**W2SeS3 (Cm): matching a target volume per atom by varying the biaxial strain in the (100) plane**

The task was to set the biaxial strain in the (100) plane so that W2SeS3 (Cm) had a volume per atom of 18.34 Å³, within 0.05 Å³. Calculations with rev-vdW-DF2 in VASP answered it. The available settings were -1.2, 0, +1.2 and +2.4 %. No others could be used.

At 0 %, the first run gave 18.66 Å³. So far the result was too high. It is known that stretching a crystal usually gives it more volume. That pointed to −1.2 % as the next setting. The run gave 18.35 Å³. With 18.35 Å³ at −1.2 %, the target was met. In total we made two runs.